### Strain along [11-20] under uniaxial stress as a means of fixing the uniaxial stress of CdO (wurtzite)

This experiment determines, with LDA in GPAW 26.7.0, the strain along [11-20] under uniaxial stress at which CdO (wurtzite) has a uniaxial stress within 0.080 GPa of -0.862 GPa. Calculations can be carried out at the following settings only: -2, -1, +1 and +2 %.

The first run is made at -1 % and gives -0.432 GPa. At this stage the result is too high, and more stretching needs more tensile stress. Setting -2 % is therefore run next. It gives -0.880 GPa. The result agrees with the target of -0.862 GPa to within the tolerance, so the search is complete after two runs. Interpolation between runs: exactly -0.862 GPa at about -1.96 %.